At which pressure does the lattice parameter a of TiTa2Nb2N5 (R3m) come to 3.085 Å? The answer is found by calculations with PBE in the unnamed code. A deviation of up to 0.002 Å is accepted. The available settings are limited to 0, 4, 8 and 12 GPa.

At 8 GPa, the first run gives 3.071 Å. The value so far is too low. Since pressure usually shortens the lattice parameters, the next setting is taken from the side this points to. That setting is 0 GPa. It gives 3.097 Å. The linear estimate through the two latest points is 3.7 GPa. Rounded to an available setting, this is 4 GPa. The calculation there gives 3.084 Å. The target of 3.085 Å is met at 4 GPa, with 3.084 Å.